Which of 11 crystals that contain carbon had a density of 9.441 g/cm³, to within 0.300 g/cm³, was determined by calculating one candidate at a time with MACE-MPA-0 in MACE. Each candidate was listed with its mean atomic mass, which was known beforehand.

```
candidate	structure	mean atomic mass (u)
Cr3Ga2Fe3C2	P-4m2	48.70
Ge5C	P-62m	62.53
BaMgC2O6	R-3c	28.17
TaNb2C3	Cm	67.13
NiSnC	half-Heusler	63.14
Zr2Ta3C5	C2/m	78.54
In2W2BC	Amm2	103.36
ZrHfCN	P2/m	73.93
Cs2CdFeC6N6	Fm-3m	36.89
HfV5CN5	P3m1	42.94
Ti3CN2	I4/mmm	30.60
```

The choice of candidates followed earlier results for crystals that contain carbon, in which a higher mean atomic mass mostly came with a higher density.

1. First, BaMgC2O6 was calculated, giving 3.645 g/cm³.
2. The value lay below the target. ZrHfCN, with a higher mean atomic mass of 73.93 u, was calculated next and gave 10.000 g/cm³.
3. The linear estimate from the last two results pointed to a mean atomic mass of about 69.90 u, and TaNb2C3, whose mean atomic mass was 67.13 u, came closest of the remaining crystals. It gave 9.486 g/cm³.

With this result, the crystal that had been sought was found after three runs.